**Si4SnC5 (P3m1): biaxial strain in the (0001) plane required for a target minimum direct gap**

The minimum direct gap of Si4SnC5 (P3m1) is to be brought to 2.717 eV (tolerance 0.006 eV) by varying the biaxial strain in the (0001) plane. Each run uses GFN1-xTB in tblite. The calculations can be done at -0.75, 0, +0.75 and +1.5 % and at no other settings.

At 0 % the first run gives 2.641 eV. Too low. One run does not show which way to go, so a second run at +0.75 %: 2.683 eV. A linear estimate gives about +1.36 %. Run at +1.5 %, nearest possible: 2.718 eV. The target was 2.717 eV, and this result is within tolerance. Done.